The objective is a lattice parameter a of 5.24 Å for LaLuAl2O6 (I-42m), to within 0.01 Å, by adjusting the pressure. Each run is a PET-OMat-S calculation in UPET. Calculations are available only at the following settings: 0, 3, 6 and 12 GPa.

The starting point is 3 GPa. The result there is 5.26 Å. With the result too high, the next setting is chosen on the side indicated by physics: pressure usually shortens the lattice parameters. The run at 6 GPa returns 5.23 Å. The result is close enough to the target, and the search stops after two runs. An interpolation between the runs places the exact value of 5.24 Å at approximately 5.00 GPa.